Calculations with PBEsol, run in SIESTA, are used to find the biaxial strain in the (001) plane at which CsF (rock salt) has a volume per atom of 25.20 Å³ to within 0.05 Å³. Calculations are restricted to -3, -2, -1 and 0 %, with no values in between.

A first run at 0 % yields 25.89 Å³. Because stretching a crystal usually gives it more volume, a value that is too high points towards −2 %. That setting yields 25.17 Å³. This is within the tolerance, so the search ends.